The density of Nb2AlCu (Pmmm) should reach 7.11 g/cm³ within 0.01 g/cm³. The biaxial strain in the (001) plane is varied to find the point. Method: PET-OMat-S, program: UPET 0.3.1. The choice is limited to -0.5, 0, +0.5 and +1 %. Runs at other settings are not possible.

First setting 0 %. The value comes out as 7.15 g/cm³. Current value: too high. Since stretching a crystal usually lowers its density, the search moves toward +1 %. The run at +1 % gives 7.08 g/cm³.

Drawing a straight line through the two latest runs points to about +0.57 %. So the next run is at +0.5 %, which gives 7.11 g/cm³. The target was 7.11 g/cm³. This result is within the tolerance. No further runs are needed.